Screening crystals that contain sulfur for a given minimum direct gap

Among 12 crystals that contain sulfur, one is sought whose minimum direct gap equals 0.709 eV within 0.080 eV. Each candidate is calculated in turn with PBE+D3 in Quantum ESPRESSO. The atomic positions and cell shapes were optimized in advance with another method, PBE.

For all candidates, the mean atomic mass is available in advance, as shown below.

```
candidate	structure	mean atomic mass (u)
CdS	zinc blende	72.2
Mg2SeS	P3m1	39.9
NaLiS2	P3m1	23.5
CdS	R3m	72.2
CdS	wurtzite	72.2
Zn3Cd2Se2S3	R3m	67.5
Cu3BiS3	P2_12_12_1	70.8
InPS4	I-4	45.7
Al2CS	R3m	24.5
CsLiS2	P3m1	51.0
SiS2	I-42d	30.7
AlCuS2	I-42d	38.7
```

Among crystals that contain sulfur, a higher mean atomic mass has mostly gone with a smaller minimum direct gap in earlier results, and the search makes use of this.

Starting with CsLiS2, the search obtains a minimum direct gap of 1.252 eV. The value exceeds the target. The next choice is Zn3Cd2Se2S3, which has a higher mean atomic mass of 67.5 u, and the calculation gives 0.671 eV. This is close enough to the target of 0.709 eV, and the search among the crystals ends here.